The effective hole mass of 10 crystals that contain boron is calculated one by one with rev-vdW-DF2 in VASP until one comes to 0.54 mₑ within 0.03 mₑ. For each candidate, the band gap is known from earlier calculations:

```
candidate         band gap (eV)
B2S3 (R-3c)                 1.2
B5SbN6 (Cm)                 2.8
AlInBN3 (Cmcm)              1.2
GaB3AsN3 (Cm)               0.3
Ga5BN6 (P-62m)              1.7
NbBO4 (Cmmm)                0.9
AlB3As2N2 (Pmm2)            0.3
B2Se3 (R-3c)                0.9
B3AsN2 (R32)                1.0
B4PN3 (Imm2)                1.4
```

In earlier results for crystals that contain boron, those whose band gap is larger mostly have a larger effective hole mass. The selection follows this rule, restricted to crystals that contain boron.

1. First candidate: AlInBN3, giving 0.90 mₑ.
2. Above target, so a smaller band gap is needed. NbBO4, at 0.9 eV, gives 0.56 mₑ.

With this result the crystal meets the target of 0.54 mₑ, after two runs in all.